9 crystals of space group Pmm2 are candidates. Goal: formation energy −0.93 eV/atom within 0.10 eV/atom. The formation energy of each is computed in turn with PBE in Quantum ESPRESSO 7.5.

The mean nearest-neighbour distance of each candidate is known from earlier calculations:

\begin{tabular}{lr}
\hline
candidate & mean nearest-neighbour distance (Å) \\
\hline
TiCu2W & 2.667 \\
LiTi2AlO6 & 1.802 \\
KZr2BiO6 & 2.154 \\
Al3SbAsP3 & 2.450 \\
Al3GaAsP3 & 2.399 \\
NiCuIrRu & 2.569 \\
Nb3MoCN3 & 2.166 \\
ZrCrS2 & 2.530 \\
YScAlInN4 & 2.203 \\
\hline
\end{tabular}

For crystals of space group Pmm2, earlier results indicate that mean nearest-neighbour distances and formation energies mostly rise together. Candidates are chosen accordingly. First candidate: NiCuIrRu. Its formation energy is 0.07 eV/atom. Above target. Al3GaAsP3, whose mean nearest-neighbour distance is smaller at 2.399 Å, gives −0.54 eV/atom. Linear estimate: target at mean nearest-neighbour distance ≈ 2.290 Å. The closest remaining candidate, YScAlInN4 at 2.203 Å, gives −0.94 eV/atom. This is the crystal that was sought. The search ends.